## Adjusting the biaxial strain in the (0001) plane to reach a target band gap in AlInO3 (R3c)

The question was at which biaxial strain in the (0001) plane the band gap of AlInO3 (R3c) comes to 4.42 eV, within 0.04 eV. I answered it by calculations with PBE0@PBE in GPAW 26.7.0. The structures were not relaxed in these calculations but had been relaxed with PBE before. As it stands, we can compute results at 0, +1.5, +3 and +4.5 % and at no other settings.

The starting point was 0 %, where the result was 4.53 eV. With the extreme setting of the first run giving too high a result, every remaining candidate lay on a single side of it. Of these, +3 % was tried next, and the calculation returned 4.14 eV. On a straight line through the two latest runs, the target falls at about +0.8 %. The run at +1.5 %, the closest available, gave 4.35 eV. The target of 4.42 eV falls between the results for the neighbouring settings 0 % and +1.5 %. Since neither result is within the tolerance, no setting qualifies. The best available is +1.5 %, with 4.35 eV, and a linear estimate between the two results gives about +0.9 %.